### Finding the share of Al replaced by In that gives Al2GaAsP2 (Cm) its wanted volume per atom

Calculations with r2SCAN in the unnamed code tell us at which share of Al replaced by In the volume per atom of Al2GaAsP2 (Cm) equals 21.943 Å³ within 0.200 Å³. The available runs use 0, 25, 50, 75 and 100 %, and nothing lies in between.

We start at 75 % and obtain 23.736 Å³. We need a second point, because the value is too high and one run does not show the way. At 50 % we get 22.870 Å³.

From a straight line through the last two points, the target lies at about 23 %. The nearest setting, 25 %, gives 22.038 Å³. The search ends after three runs, at 25 %, where the value of 22.038 Å³ meets the target of 21.943 Å³.